We search 9 crystals with the rock-salt structure that contain carbon for a crystal with a lattice parameter a of 4.445 Å, accepting deviations up to 0.010 Å. Each candidate is calculated separately with CHGNet 0.3.0 in the chgnet package. To guide the search, we use the mean atomic mass, which is known for each candidate and is shown below.

```
candidate  mean atomic mass (u)
NbC                       52.46
MoC                       53.98
GeC                       42.32
TiC                       29.94
HfC                       95.25
ZrC                       51.62
PdC                       59.22
TaC                       96.48
VC                        31.48
```

Among crystals with the rock-salt structure that contain carbon, a higher mean atomic mass has in earlier results mostly gone together with a larger lattice parameter a. The search uses this to decide which candidate to try.

For TiC, with which the search opens, the result is 4.333 Å. To raise the value toward the target, a crystal with a higher mean atomic mass is chosen next: GeC, at 42.32 u, which gives 4.351 Å. This is too low, so the next candidate should have a higher mean atomic mass. We choose MoC, whose mean atomic mass is 53.98 u, and obtain 4.379 Å. Since the result lies below the target, we turn to a crystal with a higher mean atomic mass, namely PdC at 59.22 u. It gives 4.439 Å. That agrees with the target of 4.445 Å closely enough, so this is the crystal in question, and the search stops.